# Selecting a crystal with a set band gap from crystals that contain arsenic

The search covers 10 crystals that contain arsenic and looks for a band gap of 0.51 eV within 0.09 eV. Each candidate is calculated in turn with mTASK in VASP. The structures were relaxed beforehand with PBEsol. The mean atomic mass of each candidate is already known:

```
candidate         structure  mean atomic mass (u)
ZnAlAsS                 R3m                  49.8
Ga2AgAsS2             I-4m2                  64.4
Zn2GeSnAs4              I-4                  77.7
LiMgAs         half-Heusler                  35.4
Ga2AgAsSeS           C222_1                  72.2
Ga2AgAsSe2            I-4m2                  80.0
Zn3Al3AsP2S3             Cm                  42.5
Zn3Al3As2PS3             Cm                  46.2
Li2Mg2BiAs            P-4m2                  57.7
Zn4Ge2SnPbAs8            C2                  83.3
```

For crystals that contain arsenic, the band gap is mostly smaller where the mean atomic mass is higher, according to earlier results. The next candidate is chosen on this basis.

Starting with Ga2AgAsSeS, the result is 1.21 eV. Too high. A candidate with a higher mean atomic mass is next, Zn4Ge2SnPbAs8 (83.3 u), which gives 0.52 eV. The target is met by Zn4Ge2SnPbAs8 with 0.52 eV, after two runs.